For TaSbP2I2 (P-6m2), find the pressure that gives a density of 6.68 g/cm³, within 0.02 g/cm³. Method PBE+D3(BJ), program VASP. The settings are limited to 0, 0.5, 1, 1.5 and 2 GPa.

Start at 0 GPa, giving 6.46 g/cm³. Because pressure raises the density and the current value is too low, 1 GPa is tried next. It gives 6.63 g/cm³.

A straight line through the last two runs reaches the target near 1.29 GPa. The nearest available setting is 1.5 GPa, which gives 6.71 g/cm³. Between 1 GPa and 1.5 GPa the result crosses the target of 6.68 g/cm³, but both miss the tolerance, and there is no setting between them. Best result: 6.71 g/cm³, for 1.5 GPa. A straight line between the two reaches the target near 1.31 GPa.